Calculations with GFN1-xTB in tblite determine at which share of In replaced by Al the Poisson's ratio of InP (zinc blende) reaches 0.34 within 0.01. Computations were restricted to 0, 50, 75 and 100 %.

A first run at 100 % gives 0.27. With the first run at an end of the range and its value too low, the remaining candidates all lie on one side. 75 % comes next and yields 0.31.

From a straight line through the last two results, the target lies at about 56 %. We run at 50 %, the nearest setting available, and obtain 0.32. The result moved toward the target without reaching it, so we continue to 0 %, which gives 0.34. The target of 0.34 is thus met within tolerance, after four runs.